## GeO2 (rutile): strain along [100] under uniaxial stress required for a given density

We look for the strain along [100] under uniaxial stress at which GeO2 (rutile) has a density of 5.975 g/cm³, within 0.005 g/cm³. The runs use MACE-MPA-0 in MACE. The set of settings for which results can be obtained is limited to -2, -1, 0, +1 and +2 %.

First run: 0 %, result 5.953 g/cm³. The last result is too low, and stretching a crystal usually lowers its density. Accordingly, -2 % is tried next. It yields 6.002 g/cm³.

A straight line through the last two runs reaches the target at about -0.9 %. The nearest available setting is -1 %, which gives 5.978 g/cm³. This meets the target 5.975 g/cm³ within the tolerance. The search ends, having taken three runs.

All runs are summarised below, in the order of execution.

| strain (%) | density (g/cm³) |
|---|---|
| 0 | 5.953 |
| -2 | 6.002 |
| -1 | 5.978 |